Determination of the share of Se replaced by Te at which In2Cu2Se3S (C2) attains a specified volume per atom

A value of the share of Se replaced by Te is sought for which In2Cu2Se3S (C2) has a volume per atom of 23.8 Å³, within 0.2 Å³. The volume per atom is calculated with PET-MAD-S 1.6 using UPET 0.3.1. No settings other than 0, 33.3, 66.7 and 100 % are available for runs.

A first calculation is made at 33.3 %, with the result 25.0 Å³.

The value is above the target, and the direction of change is not yet known, so 66.7 % is tried next. It gives 26.3 Å³.

A linear estimate from the last two results places the target near 2 %. The closest setting available is 0 %, which yields 23.7 Å³.

The result agrees with the target, 23.8 Å³, to within the tolerance. The search is therefore stopped.

All runs are summarised in the following table, in chronological order.

| share replaced (%) | volume per atom (Å³) |
|---|---|
| 33.3 | 25.0 |
| 66.7 | 26.3 |
| 0 | 23.7 |